Target elastic constant C12 within a set of crystals that contain thallium

This section searches 8 crystals that contain thallium for one with an elastic constant C12 of 25.31 GPa within 0.60 GPa. Each candidate's elastic constant C12 is calculated in turn with PBEsol, using CP2K 2026.2. The candidates and their formation energy, as obtained in earlier calculations, are tabulated below.

| candidate | structure | formation energy (eV/atom) |
|---|---|---|
| LaTlSe2 | R-3m | -1.374 |
| InTlSeS | R3m | -0.514 |
| GaTlAsP | R3m | -0.064 |
| LuTlSe2 | R-3m | -1.305 |
| ScTlSe2 | R-3m | -1.256 |
| HfAlTlBi2 | P-4m2 | 0.152 |
| HfAlTlP2 | P-4m2 | -0.247 |
| YTlSe2 | R-3m | -1.375 |

Among crystals that contain thallium, a higher formation energy has mostly gone with a higher elastic constant C12 in earlier results. This trend is used to choose which candidate to try.

LuTlSe2 is taken first, and its elastic constant C12 is 22.33 GPa. The result lies below the target. The next choice, ScTlSe2, has a higher formation energy of -1.256 eV/atom and gives 25.02 GPa. This is the crystal that was sought, and the search ends here.